At which pressure does the density of W (bcc) come to 19.38 g/cm³, within 0.10 g/cm³? This is determined with PBE in the unnamed code. Calculations are available for -1, 0, 1.8, 4.2, 9, 18, 30, 45 and 60 GPa only.

A first run at 0 GPa gives 18.92 g/cm³.

It is known that pressure raises the density. As the current value is too low, 1.8 GPa is run next and gives 19.03 g/cm³.

Linear estimation from the last two results gives about 7.5 GPa. At 9 GPa, the nearest setting available, 19.45 g/cm³ is obtained.

This result lies within the tolerance, so no further runs are made.